## Searching among crystals that contain selenium for a given shear modulus

Worked exercise: from a list of 10 crystals that contain selenium, identify one with a shear modulus of 21 GPa, give or take 1 GPa. The calculations use MACE-MPA-0+D3(BJ) in MACE and are done one by one. The table below gives the volume per atom of each candidate, taken from earlier calculations.

```
candidate,structure,volume per atom (Å³)
Hf3Se5S,P31m,23.432
Ga3InSe2S2,P3m1,24.687
AlIn2Se3,P1,28.544
Zr2TiSe3S3,P3m1,22.067
Ca4TeSe3,Cm,37.209
Sn2SeS3,R-3m,23.487
Sc2Se3,R-3m,23.017
In4SeS3,P-3m1,27.964
Hf2TeSe3,P2_1/m,25.548
GaIn3Te2SeS,P3m1,30.391
```

Among crystals that contain selenium, a larger volume per atom has mostly gone with a lower shear modulus in earlier results, and this guides which candidate to try. We begin with Hf2TeSe3, and its shear modulus is found to be 24 GPa. Too high, so a larger volume per atom is wanted. We take AlIn2Se3 (28.544 Å³), which yields 14 GPa. From a linear estimate, a volume per atom of about 26.447 Å³ should hit the target. Of the remaining crystals, In4SeS3 is closest at 27.964 Å³, and its result is 22 GPa. With this result we have found the crystal sought, and the search ends.